**Maximum zone-centre phonon frequency without LO shift across crystals of space group Cmmm: looking for a match**

I am searching 13 crystals of space group Cmmm for a maximum zone-centre phonon frequency without LO shift of 179 cm⁻¹, within 30 cm⁻¹, calculating one candidate at a time with MACE-MPA-0 in MACE 0.3.16.

The mean atomic mass is already known for every candidate and is listed below.

| candidate | mean atomic mass (u) |
|---|---|
| InFe5 | 66 |
| ZrGeO4 | 38 |
| BiSbSe4 | 108 |
| GeTeO4 | 44 |
| TiNbIr2O8 | 54 |
| SiGeO4 | 27 |
| TiNbAl2 | 49 |
| BiAsO4 | 58 |
| ZnFe2B2 | 40 |
| LuNbO4 | 55 |
| NbV | 72 |
| ScTaAl2O7 | 36 |
| Co2WMo | 99 |

Earlier results for crystals of space group Cmmm show that those with a higher mean atomic mass mostly have a lower maximum zone-centre phonon frequency without LO shift. I use this to choose the next candidate.

For GeTeO4, the first candidate, the result is 617 cm⁻¹.

Too high. I moved to NbV, whose mean atomic mass is higher (72 u), and got 192 cm⁻¹.

Good enough: this crystal meets the target, and it took two runs.